## Finding the biaxial strain in the (001) plane that gives Si5C3 (P-43m) the wanted mean nearest-neighbour distance

The question for Si5C3 (P-43m) is at which biaxial strain in the (001) plane its mean nearest-neighbour distance reaches 1.985 Å, within 0.001 Å. I am answering it with Tersoff calculations in LAMMPS 22 Jul 2025. I have set up calculations at -3, -1.5, 0, +1.5 and +3 % only. Settings between these values are not possible.

At +1.5 % I get 1.988 Å. The value so far was too high. Since stretching a crystal usually moves its atoms apart, I moved to 0 %, on the side this points to, and obtained 1.985 Å. This result lies within the tolerance, and I ended the search at this point.